The question here is which biaxial strain in the (110) plane gives NaGdGa6 (P4/mmm) a density of 6.50 g/cm³, within 0.02 g/cm³. I calculated it with PBE in VASP 6.6.1. Runs are possible at -4.5, -3, -1.5 and 0 % and at no other settings.

At 0 % the result is 6.27 g/cm³. The result so far is too low. Since stretching a crystal usually lowers its density, I moved to −1.5 %, which gives 6.39 g/cm³.

From a linear estimate over the last two runs, the target should be near −2.9 %. The nearest setting I can use is −3 %: 6.50 g/cm³. This lies within the tolerance, which ends the search after three runs.